The task is to find, among 16 crystals that contain silver, a crystal whose mean nearest-neighbour distance is 2.546 Å to within 0.050 Å. I run SevenNet-0 calculations in SevenNet for one candidate after another.

The following list shows the mean atomic mass of all candidates, which is available before the search begins.

| candidate | mean atomic mass (u) |
|---|---|
| CuAgHgSnSe4 (Ama2) | 100.8 |
| Ag2HgSnTe4 (Pmm2) | 130.7 |
| MgAg2SiS4 (I-4) | 49.5 |
| CuAg2C3S3N3 (Cm) | 37.8 |
| NaAg4Sn2 (R-3m) | 98.8 |
| Ag3BO3 (R32) | 54.6 |
| In2Ag3Au3Sn (P3m1) | 140.3 |
| In2Ag3BiO6 (C2/m) | 71.5 |
| CuAg2SeC3S2N3 (Cm) | 41.7 |
| Ag2HgSiSe3O (Cm) | 87.2 |
| Cu7Ag2Sn2Bi (P3m1) | 92.2 |
| FeAg2SnS4 (Fmm2) | 64.8 |
| Co7Cu2Ag3 (P3m1) | 71.9 |
| GdAg (CsCl type) | 132.6 |
| Co3Ni4Ag (P2/m) | 64.9 |
| NaSc2AgO4 (C2/m) | 35.6 |

Earlier results for crystals that contain silver show that those with a higher mean atomic mass mostly have a larger mean nearest-neighbour distance. I use this to guide my choice.

I start with Co3Ni4Ag, whose mean nearest-neighbour distance comes out as 2.469 Å. To bring the value up, I go to a crystal with a higher mean atomic mass: In2Ag3BiO6 (71.5 u). It gives 2.149 Å. The result for In2Ag3BiO6 moved away from the target, against the rule of thumb, so the mean atomic mass is not all that counts. I carry on with the search. To bring the value up, I go to a crystal with a higher mean atomic mass: CuAgHgSnSe4 (100.8 u). It gives 2.533 Å. This candidate is the one I wanted, found after three runs.